Adjustment of strain along [100] under uniaxial stress toward a set volume per atom for Zn3HgTe2Se2 (Pmm2)

At which strain along [100] under uniaxial stress does the volume per atom of Zn3HgTe2Se2 (Pmm2) come to 26.78 Å³, within 0.01 Å³? This was answered with Stillinger-Weber calculations in LAMMPS. Runs were possible only at 0, +0.5, +1 and +1.5 %.

At +1.5 %, the first run gave 26.91 Å³. It is known that stretching a crystal usually gives it more volume. Because the current value was too high, +1 % was chosen next. It gave 26.87 Å³. The last two results, joined by a straight line, pointed to about -0.13 %. The nearest setting was 0 %, which gave 26.78 Å³. The result fell inside the tolerance, so no further runs were made. The search took three runs.